BN (P-6m2): solving for the strain along [1-100] under uniaxial stress at a given band gap

Question: at which strain along [1-100] under uniaxial stress does the band gap of BN (P-6m2) reach 3.943 eV, within 0.005 eV? We answer it with calculations using GFN1-xTB in tblite. The available settings are 0, +1, +2 and +3 %. There are no runs at any other setting.

At 0 %, the result is 3.972 eV. We started at one end of the settings and landed too high. So the search continues on the only side left, with +1 %, giving 3.943 eV. Inside the tolerance. The search finishes after two runs.